Screening crystals that contain lanthanum for formation energy

Calculations with PBEsol in VASP determine the formation energy of 12 crystals that contain lanthanum, one at a time, until one comes to -1.12 eV/atom, within 0.10 eV/atom. The table lists the volume per atom of each candidate from earlier calculations.

| candidate | volume per atom (Å³) |
|---|---|
| La4Cu2AgAuSe8 (P2) | 23.42 |
| LaYAl2O6 (R3) | 11.69 |
| LiLa3Au2O6 (C2/m) | 18.56 |
| La3GaBr3 (Pm-3m) | 31.46 |
| LaLuO3 (I4/mcm) | 14.10 |
| La2HfNiO6 (P4/mmm) | 12.55 |
| LaInTeSe (R3m) | 32.71 |
| LaMg2PO2 (I4/mmm) | 16.29 |
| LaNbC2 (P4/mmm) | 14.46 |
| NaLaSn2O6 (Amm2) | 13.22 |
| LaNb2AgO7 (I-4m2) | 14.40 |
| La2Zn17 (R-3m) | 15.94 |

Earlier results for crystals that contain lanthanum show that those with a larger volume per atom mostly have a higher formation energy. This trend guided the choice of candidates.

1. First, La3GaBr3 is calculated: -1.51 eV/atom.
2. Since the value is below the target, LaInTeSe is chosen for its larger volume per atom of 32.71 Å³. Its result is -1.15 eV/atom.

The crystal matches the target of -1.12 eV/atom. The search ends after two runs.